Search over thickness of a film with (001) faces for a given minimum direct gap of KF (rock salt)

The aim of this series of runs is to find the thickness of a film with (001) faces at which the minimum direct gap of KF (rock salt) reaches 5.226 eV, within 0.007 eV. Each run is a TPSS calculation in VASP. Structural relaxation was done in a separate, earlier step with PBE, and the values here were computed on the resulting structures. Calculations in this data set can be run only at 5.4, 8.1, 10.8 and 13.5 Å, and no intermediate settings are available.

The first run, at 10.8 Å, gives 5.346 eV. The value is above the target. Since one run alone does not tell in which direction to go, a second one follows at 8.1 Å, giving 5.329 eV.

That step moved toward the target without reaching it. Going further in the same direction, the run at 5.4 Å gives 5.226 eV. At 5.4 Å the calculation gives 5.226 eV, close enough to 5.226 eV, and the search ends after three runs.